The band gap is calculated with PBE in GPAW 26.7.0 for one candidate at a time, until one of 15 crystals that contain zinc gives 0.889 eV within 0.090 eV.

The formation energy of each candidate is known from earlier calculations and is listed below.

```
candidate      structure  formation energy (eV/atom)
CsRbCaZnBr6        F-43m                     -1.6601
Mg2ZnCdO4         P4/mmm                     -1.8068
Zn2TeSe             Amm2                     -0.3110
Mg3ZnGe4O12           C2                     -1.9565
MgZn2SeS2          I-4m2                     -0.9788
MgZn2CdTe4            Cm                     -0.5584
LaZn3C2           P6/mmm                      0.6355
ZnCrInFe            P4mm                      0.2726
Ti2ZnPt             P4mm                     -0.5306
ZnCdTeSe            Ima2                     -0.5355
Zn6Cd2Te2SeS5       Cmm2                     -0.6437
ZnCrTlFe            P4mm                      0.4647
MgZn2O3           P6_3mc                     -1.8215
Zn3HgSe4            P3m1                     -0.5665
LaZn           CsCl type                     -0.3112
```

In choosing among the candidates, use is made of the observation that, for crystals that contain zinc, a higher formation energy mostly goes with a smaller band gap.

First, Mg3ZnGe4O12 is calculated. Its band gap is 2.306 eV. This is too high, so a crystal with a higher formation energy is taken next: Zn6Cd2Te2SeS5, with -0.6437 eV/atom. It gives 0.840 eV. The search among the crystals ends here, since this one fulfils the condition.